The aim is to find which of 13 crystals that contain titanium has a mean nearest-neighbour distance of 2.67 Å, within 0.03 Å, calculating one candidate at a time with PBE in GPAW. Below, each candidate is listed with its known mean atomic mass.

```
candidate   structure  mean atomic mass (u)
Ti2MoB6          R-3m                  28.5
PbTiO3           I4/m                  60.6
TiAlCuAg         P4mm                  61.6
Ti2Sn        P6_3/mmc                  71.5
Zr2Ti        P6_3/mmc                  76.8
Ti2NbMoSi8       C222                  42.4
Ti2AlCu          Pmmm                  46.6
Zr3TiH8        I4/mmm                  27.5
Ti2AlAg        P4/mmm                  57.6
ZrTi3O8          Cmmm                  30.2
TiTa2Al        P4/mmm                 109.2
Ti3InC          Pm-3m                  54.1
HfTi3Si8         Amm2                  45.6
```

Earlier results for crystals that contain titanium show that those with a higher mean atomic mass mostly have a larger mean nearest-neighbour distance. This guides the choice among the candidates.

A first calculation on TiTa2Al yields 2.82 Å. Since the result is too high, Zr2Ti is chosen next for its lower mean atomic mass of 76.8 u, and it gives 2.94 Å. This moved away from the target. Clearly mean atomic mass is not the only factor, as Zr2Ti shows, and the search continues. Since the result is above the target, PbTiO3 is chosen next for its lower mean atomic mass of 60.6 u. Its result is 1.93 Å. Joining the last two results by a straight line gives a mean atomic mass of about 72.5 u. Ti2Sn, with 71.5 u, is nearest among those left and yields 2.77 Å. From the last two results, a straight line points to a mean atomic mass of about 70.2 u. Closest to that is TiAlCuAg, with 61.6 u, which gives 2.68 Å. With this result the crystal that was looked for has been found.